The aim here is to find at which thickness of a film with (100) faces the mean nearest-neighbour distance of TiNbP2 (Imm2) comes to 2.451 Å, within 0.003 Å. I answer this with PBE calculations in Quantum ESPRESSO. Calculations can be carried out only at the following settings: 5, 6.6, 8.3 and 9.9 Å.

The initial calculation at 9.9 Å resulted in 2.462 Å. Starting from an extreme setting gave a value that was too high. With every remaining setting on one side, 6.6 Å was tried next, and the result was 2.430 Å. The target lies between the results at 6.6 Å and 9.9 Å, so I next ran at 8.3 Å, between the two, and obtained 2.452 Å. This is close enough to 2.451 Å to fall within the tolerance, so no further runs were needed.